The aim here is to find the biaxial strain in the (0001) plane at which MnRuAs (P-62m) has a mean nearest-neighbour distance of 2.5238 Å, give or take 0.0050 Å. Each run uses SevenNet-l3i5 in SevenNet. For this, the options are -3, -1.5, 0, +1.5 and +3 %, with nothing outside that list.

At +3 %, the first result is 2.5532 Å. 0 % comes next, because the value is too high and stretching a crystal usually moves its atoms apart. This run gives 2.5264 Å. That falls within tolerance, which finishes the search in two runs.